Which pressure brings the lattice parameter b of Hf4CN2 (Cmme) to 9.1620 Å, within 0.0070 Å, was established by successive PW91 calculations with SIESTA. Calculations are available only at 0, 2.5, 5 and 10 GPa, so the search is confined to these settings.

The value obtained at 0 GPa, the starting point, is 9.1988 Å.

Because pressure usually shortens the lattice parameters, a result that is too high points to the side of the range where 2.5 GPa lies, and the run at that setting gave 9.1646 Å. The target is thus reached at 2.5 GPa, where the calculation gives 9.1646 Å.